**Steering the band gap of AlSiCN (P3m1) with the share of Al replaced by In**

At what share of Al replaced by In does the band gap of AlSiCN (P3m1) reach 3.847 eV, within 0.100 eV? Calculations with PBE0 in VASP answer the question. Runs were possible at a fixed set of values, namely 0, 33.3, 66.7 and 100 %.

We start at 0 %. The result is 5.154 eV. The first run sat at one end of the range of settings, and its result came out too high. That leaves settings on one side only. The next run, at 66.7 %, gives 4.142 eV.

By a linear estimate, the target lies near 86 %. The next run uses the closest setting, 100 %. It returns 3.417 eV. The target of 3.847 eV sits between two neighbouring settings, 66.7 % and 100 %. Both results stay outside the tolerance. So the search ends without a hit. The closest result belongs to 66.7 %: 4.142 eV. A straight line between the two points meets the target at about 80 %.

The runs are gathered in the table that follows. Their order matches the order in which they were made.

```
share replaced (%)  band gap (eV)
0                           5.154
66.7                        4.142
100                         3.417
```